At which biaxial strain in the (0001) plane does the band gap of AlGaInN3 (P3m1) come to 0.897 eV, within 0.007 eV? We answer this with PBE calculations in SIESTA. The calculations start from structures previously relaxed with PBEsol. Calculations are available only at -1.5, -0.75, 0, +0.75 and +1.5 %.

We begin at 0 %, which gives 0.867 eV. With the value too low and only one point available, the direction is unclear. A second run at +1.5 % gives 0.916 eV. A straight line through the last two runs reaches the target at about +0.92 %. The nearest available setting, +0.75 %, gives 0.896 eV. The target of 0.897 eV is thus met within the tolerance, and the search stops here.